Using SCAN in VASP 6.6.1, the electron affinity is calculated for candidates from a set of 11 films that contain phosphorus, one after another, until one reaches 3.61 eV within 0.05 eV. The crystal structures were relaxed beforehand with a different method, PBEsol. The table below lists the band gap of each candidate, taken from earlier calculations.

| candidate | crystal structure | film | band gap (eV) |
|---|---|---|---|
| Al3Sb2P(100) | Cmc2_1 | 12.5 Å | 1.437 |
| Al4AsP3(010) | Cm | 9.8 Å | 1.212 |
| Ga3AsP2(100) | I-4m2 | 5.8 Å | 0.416 |
| In3As2P(100) | Imm2 | 8.5 Å | 1.246 |
| B2PN(11-20) | P3m1 | 8.6 Å | 1.034 |
| Cd2P3I(001) | C2/c | 3.7 Å | 1.581 |
| AlGa3AsP3(11-20) | R3m | 3.9 Å | 2.071 |
| PtP2(001) | Pa-3 | 5.7 Å | 0.635 |
| AlIn2AsP2(11-20) | P3m1 | 4.1 Å | 2.084 |
| Al5AsP4(100) | I-4 | 17.4 Å | 0.709 |
| BiP(11-20) | R3m | 10.2 Å | 0.372 |

The choice is guided by earlier results for films that contain phosphorus, in which a larger band gap was mostly accompanied by a smaller electron affinity. For the first candidate, Al4AsP3(010), the calculated electron affinity is 4.68 eV. The result lies above the target, so the search turns to AlIn2AsP2(11-20), whose band gap of 2.084 eV is larger. Its calculated value is 3.63 eV. Since this result is within the tolerance of the target value, the search among the candidates is complete.